We want to find the pressure at which ZrTiTa2Si2 (Amm2) has a lattice parameter c of 12.20 Å, give or take 0.01 Å. The runs use r2SCAN in VASP 6.6.1. The settings available for a run are 0, 3, 6, 9 and 12 GPa, and nothing in between.

We start at 0 GPa and get 12.24 Å. Running 3 GPa next gives 12.20 Å. This setting was chosen because the value was too high and pressure usually shortens the lattice parameters. The result falls within the tolerance, which completes the search.